## A target band gap among crystals that contain aluminium

This section seeks, among 11 crystals that contain aluminium, one whose band gap is 1.429 eV within 0.100 eV. Each candidate is calculated in turn with PBEsol in VASP 6.6.1. Structural relaxation had already been done with PBE, and the calculations use those structures. Each candidate's mean atomic mass is known in advance, as the following table shows.

| candidate | mean atomic mass (u) |
|---|---|
| ScAl3B2N6 (P3m1) | 19.3 |
| Al2Ga3InN6 (Cm) | 38.5 |
| Sc3AlGa2N6 (Cm) | 32.1 |
| YAlSe3 (R3c) | 70.6 |
| AlInSbP (P3m1) | 73.6 |
| Al6As5P (Cm) | 47.3 |
| LiAlO2 (R-3m) | 16.5 |
| Ta2Al (P4_2/mnm) | 129.6 |
| TiAlCoPt (Pmmm) | 82.2 |
| AlN (zinc blende) | 20.5 |
| Al2SbAs (R3m) | 62.7 |

Within crystals that contain aluminium, earlier results show that the band gap is mostly smaller where the mean atomic mass is higher. This tendency guides the selection. For LiAlO2, the first candidate, the band gap comes out as 6.031 eV. To bring the value down, the next candidate is Ta2Al, whose mean atomic mass is higher at 129.6 u. The result is 0.000 eV. To bring the value up, the next candidate is AlInSbP, whose mean atomic mass is lower at 73.6 u. The result is 0.000 eV. Since the value is too low, a crystal with a lower mean atomic mass is chosen next. This is Al6As5P, with 47.3 u, and it gives 1.366 eV. Here the tolerance is met, and this crystal is the one that was looked for.